The search looks among 14 crystals that contain phosphorus for one with a minimum direct gap of 4.784 eV, to within 0.200 eV. Candidates are calculated one after the other with PBE in VASP.

The candidates and their known mean atomic mass are as follows:

| candidate | structure | mean atomic mass (u) |
|---|---|---|
| Al5GaP6 | P3m1 | 32.5 |
| Na3PS4 | I-42m | 28.5 |
| ZnP2O6 | C2/c | 24.8 |
| LiMgP | P4/nmm | 20.7 |
| AgP2 | P2_1/c | 56.6 |
| MgP2O6 | C2/c | 20.2 |
| Al3InAs3P | R3m | 56.4 |
| RbBa2PCl2 | P-6m2 | 77.0 |
| Ga2AsP | P3m1 | 61.3 |
| ZnAl2P2I2 | C2 | 62.2 |
| Ca3PI3 | Pm-3m | 76.0 |
| AlAsPN | R3m | 36.7 |
| Al3As2P | Imm2 | 43.6 |
| Cs2Na2PBr | P4mm | 70.4 |

The choice is guided by a trend seen in earlier results for crystals that contain phosphorus: those with a higher mean atomic mass mostly show a smaller minimum direct gap. The first candidate is AgP2, with a minimum direct gap of 0.669 eV. That is too low, so a crystal with a lower mean atomic mass comes next: MgP2O6, whose mean atomic mass is 20.2 u. It gives 5.549 eV. Joining the last two results with a straight line points to a mean atomic mass of roughly 25.9 u. Of those left, ZnP2O6, at 24.8 u, is nearest. It gives 4.694 eV. This crystal is the one that was looked for, so the search ends after three runs.